Finding the strain along [11-20] under uniaxial stress that gives Y (hcp) a chosen volume per atom

We look for the strain along [11-20] under uniaxial stress at which the volume per atom of Y (hcp) reaches 33.39 Å³ within 0.02 Å³, and answer this with MEAM calculations in LAMMPS 22 Jul 2025. Only the settings -1.5, -0.75, 0, +0.75 and +1.5 % are open to calculation.

A first calculation at 0 % gives 33.18 Å³.

The value so far is too low. Since stretching a crystal usually gives it more volume, the next run moves to +1.5 %, which gives 33.39 Å³.

This lies within the tolerance of the target, so the search ends.